## Searching crystals of space group P-4m2 for a target maximum zone-centre phonon frequency without LO shift

Which of 12 crystals of space group P-4m2 has a maximum zone-centre phonon frequency without LO shift of 670.99 cm⁻¹, within 20.00 cm⁻¹? We calculate the maximum zone-centre phonon frequency without LO shift for one candidate at a time, with MACE-MPA-0 in MACE 0.3.16.

Past calculations have worked out the mean nearest-neighbour distance for each of these crystals. The table below collects them.

| candidate | mean nearest-neighbour distance (Å) |
|---|---|
| ZrTi2SnO8 | 1.980 |
| AlSbP2 | 2.457 |
| Fe3Co2Pd7 | 2.689 |
| MgZn2HgTe4 | 2.738 |
| Nb3Ga2Fe3C2 | 2.150 |
| NiPd2MoGe2 | 2.502 |
| LiMg2In2Pd3 | 2.797 |
| Cs2Pb2Br3Cl3 | 3.160 |
| La2MoSbS2 | 2.858 |
| FeCo3Cu3Mo | 2.530 |
| ZrHfTa2O8 | 2.056 |
| Co4Ni3Mo | 2.501 |

The choice follows a trend seen in earlier results for crystals of space group P-4m2. In these crystals, the maximum zone-centre phonon frequency without LO shift mostly falls as the mean nearest-neighbour distance rises. A larger mean nearest-neighbour distance usually means a lower maximum zone-centre phonon frequency without LO shift.

We start with ZrHfTa2O8. The result is 611.60 cm⁻¹.

That falls short. Next is ZrTi2SnO8, whose mean nearest-neighbour distance is smaller at 1.980 Å. The calculation yields 680.69 cm⁻¹.

The result is within the tolerance of the target value. This crystal is the answer.